Finding a target effective electron mass among crystals of space group I-4

The question is which of these 14 crystals of space group I-4 has an effective electron mass of 0.375 mₑ, within 0.020 mₑ. The effective electron mass is calculated with r2SCAN in VASP 6.6.1, one candidate at a time. The table lists the minimum direct gap for each candidate, as obtained in earlier calculations.

```
candidate,minimum direct gap (eV)
ZnCuAgSiSe4,0.715
AlGaCu2Se4,0.989
ZrZnCu2Se4,1.385
SiSnPb2As4,0.521
AlGaAg2S4,2.027
AlPSe4,1.996
NaInW2O8,2.688
Zn5Te4Se,1.754
Cu2ZnSnS4,0.506
TiSnS4,1.579
ZnSiPbSe4,1.686
InCu2BS4,1.613
CsLiTeO4,3.687
Li2HgI4,2.470
```

Among crystals of space group I-4, a larger minimum direct gap has mostly gone with a larger effective electron mass in earlier results, so the next candidate is chosen accordingly.

1. First up is CsLiTeO4. Its effective electron mass comes out at 0.722 mₑ.
2. The last result lies above the target. Going to a smaller minimum direct gap, the choice is Li2HgI4 with 2.470 eV, giving 0.504 mₑ.
3. Linearly, the last two results point to a minimum direct gap near 1.750 eV. The next candidate is Zn5Te4Se, whose minimum direct gap of 1.754 eV is nearest, and it gives 0.113 mₑ.
4. From the last two results, the linear estimate is a minimum direct gap of about 2.234 eV. Among those left, AlGaAg2S4 is nearest with 2.027 eV. It gives 0.215 mₑ.

The closest we got was 0.504 mₑ for Li2HgI4. Based on the computed values and the rule the search followed, the minimum direct gap we are looking for should lie between 2.027 eV and 2.470 eV. There is no untried candidate in that range, so the search stops here.